# Finding the pressure that gives TiNbGe4 (F222) a chosen density

For TiNbGe4 (F222), we search for the pressure that brings the density to 7.98 g/cm³, accepting any result within 0.04 g/cm³. All runs use SCAN in VASP 6.6.1. Runs are available at 0, 5, 10 and 20 GPa and at no other settings.

We begin at 0 GPa and obtain 7.52 g/cm³. The value obtained so far is too low. Since pressure raises the density, the next run uses 5 GPa, which gives 7.77 g/cm³. A straight line through the last two runs reaches the target at about 9.2 GPa. The nearest available setting is 10 GPa, which gives 8.00 g/cm³. That is within the tolerance, and the search stops here, after three runs in total.